The search concerns 11 point defects in crystals that contain indium. The aim is to find one with a change in volume per atom of 2.303 % ± 0.100 %, calculating the candidates one at a time with GFN1-xTB in tblite. Values of the distance to the site's neighbours from earlier calculations are given below for all candidates.

| candidate | crystal structure | defect | mean distance to neighbours (Å) |
|---|---|---|---|
| GaIn3P4 | R3m | 25% Se | 2.605 |
| AlGaIn3P5 | R3m | Sb-doped, cell of 40 atoms | 2.616 |
| Al2Ga3InAs6 | P3m1 | Cd-doped, cell of 48 atoms | 2.664 |
| Al2GaIn2P5 | R3m | Sb-doped, cell of 30 atoms | 2.628 |
| Al4InAs2P3 | R3m | Se-doped, cell of 30 atoms | 2.521 |
| In4AsP3 | R3m | Sn-doped, cell of 32 atoms | 2.536 |
| In3As2P | P3m1 | S-doped, cell of 24 atoms | 2.613 |
| GaIn4SbP4 | R3m | Se-doped, cell of 30 atoms | 2.641 |
| In5As4P | R3m | Te-doped, cell of 30 atoms | 2.854 |
| InAs | zinc blende | 12.5% Mg | 2.487 |
| Al2InAsP2 | P3m1 | Mg-doped, cell of 24 atoms | 2.483 |

The choice is guided by earlier results for point defects in crystals that contain indium. In these, a larger distance to the site's neighbours mostly accompanies a larger change in volume per atom.

For the first candidate, Sn-doped In4AsP3, the calculated change in volume per atom is -0.430 %. A value below the target calls for a larger distance to the site's neighbours. The choice is Cd-doped Al2Ga3InAs6, whose distance to the site's neighbours is 2.664 Å, and its result is 0.950 %. The result falls short of the target. The next candidate should have a larger distance to the site's neighbours, and Te-doped In5As4P, at 2.854 Å, is chosen. It yields 2.363 %. The search is complete. This crystal is the one that was looked for.